### Identification of a crystal with a specified minimum direct gap among crystals of space group R-3m

Among 11 crystals of space group R-3m, a crystal is sought whose minimum direct gap is 3.21 eV, to within 0.10 eV. For this purpose the minimum direct gap is calculated candidate by candidate with LDA using CP2K. Prior to these calculations, the structures had been relaxed with PBEsol. The table below lists the known mean atomic mass of each candidate.

```json
[
  {"candidate": "Sc3GaN4", "mean atomic mass (u)": 32.6},
  {"candidate": "SiGe", "mean atomic mass (u)": 50.4},
  {"candidate": "Pb5Se2S3", "mean atomic mass (u)": 129.0},
  {"candidate": "Pb5Te2S3", "mean atomic mass (u)": 138.7},
  {"candidate": "NaGaO2", "mean atomic mass (u)": 31.2},
  {"candidate": "Mg4Zn3O7", "mean atomic mass (u)": 29.0},
  {"candidate": "AgHF2", "mean atomic mass (u)": 36.7},
  {"candidate": "Sc6InN7", "mean atomic mass (u)": 34.5},
  {"candidate": "AlAgO2", "mean atomic mass (u)": 41.7},
  {"candidate": "K3Cu3Sb2", "mean atomic mass (u)": 68.9},
  {"candidate": "Mg3ZnO4", "mean atomic mass (u)": 25.3}
]
```

Among crystals of space group R-3m, earlier results indicate that the minimum direct gap is mostly smaller where the mean atomic mass is higher. The candidates are selected with this in mind. As the first candidate, AgHF2 is taken. Its minimum direct gap comes out as 1.12 eV. This result is too low, so a crystal with a lower mean atomic mass is taken next: Mg3ZnO4, with a mean atomic mass of 25.3 u. It gives 3.14 eV. Since this value lies within the tolerance, the crystal is identified as the one that was sought, two runs having been made in all.